Using PBEsol in VASP, candidates from 10 crystals of space group Pnma that contain iodine are calculated one after another to find a minimum direct gap of 2.42 eV, within 0.07 eV.

For each candidate, the formation energy is already known from earlier calculations:

```
candidate	formation energy (eV/atom)
RbCaI3	-1.7714
CsSnI3	-1.1367
CsI3	-1.0671
RbBaI3	-1.8596
RbSrI3	-1.8119
Li2HIO	-1.5404
CsPbI3	-1.2083
BiSI	-0.5333
Ag2HIO	-0.4181
NaCaI3	-1.6215
```

In earlier results for crystals of space group Pnma that contain iodine, the minimum direct gap is mostly smaller where the formation energy is higher. This is used to choose the next candidate.

First in line is RbCaI3, whose minimum direct gap is 3.36 eV. The value lies above the target, so the search turns to a higher formation energy and takes CsPbI3, at −1.2083 eV/atom. This gives 2.43 eV. With this result, the crystal sought has been found.